### The search for a given effective electron mass among crystals of space group P3m1 that contain nitrogen

This section searches 11 crystals of space group P3m1 that contain nitrogen for one whose effective electron mass equals 0.525 mₑ, allowing a deviation of 0.020 mₑ. Each candidate is calculated separately in SIESTA with PBE. Structural relaxation had been carried out beforehand with PBEsol, and the resulting structures were used without further change.

For each candidate, the band gap has been determined in previous calculations, as summarised in the table below.

\begin{tabular}{lr}
\hline
candidate & band gap (eV) \\
\hline
YAl4BN6 & 2.109 \\
Sc2GaBN4 & 2.554 \\
ScAl4BN6 & 2.440 \\
GaIn2BN4 & 0.521 \\
Al2GaInN4 & 1.097 \\
Al4GaBN6 & 3.679 \\
Y2ScAlGa4N8 & 1.948 \\
Y2GaBN4 & 0.817 \\
YScInN3 & 1.142 \\
ScAlInN3 & 1.677 \\
ScInN2 & 1.591 \\
\hline
\end{tabular}

For crystals of space group P3m1 that contain nitrogen, previous results suggest that the band gap and the effective electron mass tend to rise together: those with a larger band gap mostly have a larger effective electron mass. This serves as a guide in the present search. For Y2GaBN4, the first crystal considered, the effective electron mass comes out as 0.213 mₑ. Since the result falls short of the target, the next candidate is chosen with a larger band gap. This is ScInN2, with a band gap of 1.591 eV, and its calculation yields 0.207 mₑ. The value obtained for ScInN2 moved in the wrong direction, indicating that the band gap is not all that governs the result. To raise the result, a candidate with a larger band gap is selected, namely YAl4BN6 (2.109 eV). It yields 1.523 mₑ. The straight line defined by the last two results reaches the target at a band gap of approximately 1.716 eV. The next calculation is therefore made for ScAlInN3, whose band gap of 1.677 eV is closest, and gives 0.532 mₑ. The result matches the target of 0.525 mₑ within the tolerance, so this crystal is identified as the one sought.